Target: a mean nearest-neighbour distance of 2.697 Å for GaSb (zinc blende), within 0.001 Å. Calculations with PW91 in GPAW search over strain along [001] under uniaxial stress. Runs can be made at 0, +1, +2 and +3 % and at no other settings.

At 0 %, the result is 2.686 Å. Because stretching a crystal usually moves its atoms apart, a value that is too low points to +1 %. That setting gives 2.689 Å. A straight line through the last two runs reaches the target at about +3.7 %. The nearest available setting, +3 %, gives 2.697 Å. That meets the target of 2.697 Å within tolerance. The search stops here, after three runs.

Table of runs, in order of execution:

| strain (%) | mean nearest-neighbour distance (Å) |
|---|---|
| 0 | 2.686 |
| 1 | 2.689 |
| 3 | 2.697 |